The volume per atom of Zn3HgTe2Se2 (Pmm2) is to be brought to 26.68 Å³, within 0.01 Å³, by adjusting the strain along [100] under uniaxial stress. Each setting is calculated with PET-MAD-S 1.6+D3(BJ) using UPET. Calculations are available only at the following settings: 0, +0.5, +1 and +1.5 %.

Starting at +0.5 %, the result is 26.74 Å³.

The next run uses 0 % and gives 26.68 Å³. This choice follows from the value so far being too high, since stretching a crystal usually gives it more volume. This is within the tolerance, and the search ends after two runs.